To establish the pressure at which the change in volume per atom of W3Si5Ge (Fmm2) equaled −1.386 % to within 0.200 %, a series of SevenNet-0 calculations was run in SevenNet. Only the settings 2.5, 5, 7.5 and 10 GPa were available for the calculations.

A first calculation was performed at 10 GPa and yielded −4.497 %. Since the opening run at an outermost setting fell short of the target, the search continued on the one remaining side, with 7.5 GPa, which yielded −3.502 %. A linear estimate based on the last two runs gave about 2.2 GPa, and the next calculation was made at the nearest setting, 2.5 GPa. It gave −1.257 %. This met the target of −1.386 % within the tolerance, completing the search after three runs.